## Finding the right pressure for a chosen elastic constant C11 in LaAgSb2 (P4/nmm)

We look for the pressure that gives LaAgSb2 (P4/nmm) an elastic constant C11 of 128.82 GPa, within 2.00 GPa. Each run is a PET-OMAD-S calculation in UPET 0.3.1. Runs were possible at a fixed set of settings only. These were 0, 2, 4 and 8 GPa.

At 2 GPa, the calculation gives 117.33 GPa. That is too low. One run does not show which way to go, so we try 4 GPa. It gives 127.97 GPa. This is close enough to the target of 128.82 GPa. The search stops after two runs.